Out of 12 films that contain aluminium, I want one whose electron affinity comes to 2.09 eV within 0.10 eV. The calculations use HSE06 in VASP 6.6.1, and I do them for one candidate at a time. The crystal structures were relaxed beforehand with PBEsol. From earlier calculations I already have the band gap of every candidate. They are listed here.

| candidate | crystal structure | film | band gap (eV) |
|---|---|---|---|
| AlGa2In2P5(010) | Imm2 | 7.9 Å | 1.808 |
| Al6AsP4N(100) | – | 8 Å, N at the surface | 2.100 |
| Al3InO6(0001) | – | 9 Å, In at the surface | 3.454 |
| AlAs(11-20) | wurtzite | 10.0 Å | 2.222 |
| AlIn2SbAs2(010) | Imm2 | 8.6 Å | 1.324 |
| AlInAsP(11-20) | P3m1 | 8.2 Å | 2.346 |
| Al2PN(11-20) | R3m | 8.6 Å | 1.433 |
| AlIn2Cu3O6(100) | – | 14 Å, O at the surface | 1.271 |
| YSc2AlN4(010) | Cm | 6.3 Å | 2.466 |
| Al4AsP3(11-20) | R3m | 5.9 Å | 0.958 |
| Al2GaP3(11-20) | P3m1 | 5.8 Å | 1.130 |
| Al2GaSb3(11-20) | P3m1 | 8.7 Å | 1.252 |

Earlier results for films that contain aluminium show that those with a larger band gap mostly have a smaller electron affinity. This relation guides the choice among the candidates.

I began with AlInAsP(11-20). Its electron affinity comes out as 3.54 eV.

Since the result is above the target, I picked a crystal with a larger band gap: Al3InO6(0001), at 3.454 eV. It gives 2.07 eV.

This is the crystal I was looking for, so the search ends here.